## Adjusting thickness of a film with (10-10) faces to reach a set minimum direct gap for AgCl (wurtzite)

At which thickness of a film with (10-10) faces does the minimum direct gap of AgCl (wurtzite) reach 2.765 eV, within 0.005 eV? This is answered with HSE06@PBE calculations in GPAW. The crystal structures had been relaxed with PBEsol before these calculations. Calculations can be carried out only at the following settings: 3.6, 7.3, 10.9 and 14.6 Å.

Starting at 10.9 Å, the result is 2.777 eV.
The result lies above the target, but one run cannot tell which way to move. At 3.6 Å, the second run gives 3.301 eV.
A run on the other side, at 14.6 Å, follows because the last step led away from the target. It gives 2.765 eV.
This meets the target of 2.765 eV within the tolerance, and no further runs are needed after three runs.